Searching crystals that contain carbon for a given Debye temperature

Which of 14 crystals that contain carbon has a Debye temperature of 511.8 K, within 10.0 K? I calculate the Debye temperature with SevenNet-l3i5 in SevenNet, one candidate at a time.

The table below lists the volume per atom of each candidate, taken from earlier calculations.

```
candidate	volume per atom (Å³)
ZrAlWC (P-3m1)	15.453
ZrHf2C2N (P-3m1)	12.544
Hf2TaNb2C5 (R3m)	11.811
Ga2CO (P-6m2)	11.856
Ti2VCN2 (I4mm)	9.517
TiMoCN (P4/mmm)	9.996
TaNb2CN2 (P-6m2)	11.277
Zr2NbCN2 (Imm2)	12.116
Zr2Hf3C4N (R3m)	12.662
PtSi5SnC5 (P3m1)	12.643
Zr3CN2 (C2/m)	12.616
Nb2WCN2 (Pm)	11.631
TiTaSiC (R3m)	13.355
RbCOF3 (P2_1/c)	16.702
```

Earlier results for crystals that contain carbon show that those with a larger volume per atom mostly have a lower Debye temperature. I use this to choose the next candidate. The first candidate is RbCOF3, and its Debye temperature comes out as 163.4 K. This is too low, so I take a crystal with a smaller volume per atom next: ZrHf2C2N, whose volume per atom is 12.544 Å³. It gives 513.0 K. With this result I have found the crystal I was looking for.